**Finding a set mean nearest-neighbour distance among crystals that contain sulfur**

This search covers 12 crystals that contain sulfur. The target mean nearest-neighbour distance is 2.2585 Å, within 0.0200 Å. Candidates are calculated one after the other with PBE in VASP 6.6.1. The table gives the known mean atomic mass of each candidate.

```
candidate,structure,mean atomic mass (u)
V2S5,Cmmm,37.5
Zn5TeSe2S2,R3m,67.7
Cd4TeS3,Pmm2,84.2
Pb2SeS,R-3m,131.4
Zn2CdHg2S5,Imm2,80.5
Cd4SeS3,Amm2,78.1
ZnCd4Te3S2,R3m,96.2
ZnAg2SiS4,I-42m,54.7
Zn3CdTe3S,Pm,90.4
Ti2TeS2,I4_1md,57.5
Cd8Te3Se4S,P3m1,101.9
K2Hg3Ge2S8,C2,72.1
```

The choice uses a trend seen before in crystals that contain sulfur. Crystals of this kind with a higher mean atomic mass mostly have a larger mean nearest-neighbour distance.

Run 1 is for Cd8Te3Se4S. It gives 2.7068 Å.

The result is too high. Next is a crystal with a lower mean atomic mass: ZnAg2SiS4, with 54.7 u. It gives 2.2884 Å.

The last result is too high, so the search moves to a lower mean atomic mass. V2S5 (37.5 u) gives 2.2690 Å.

The result is within the tolerance. This crystal is the answer. The search took three runs.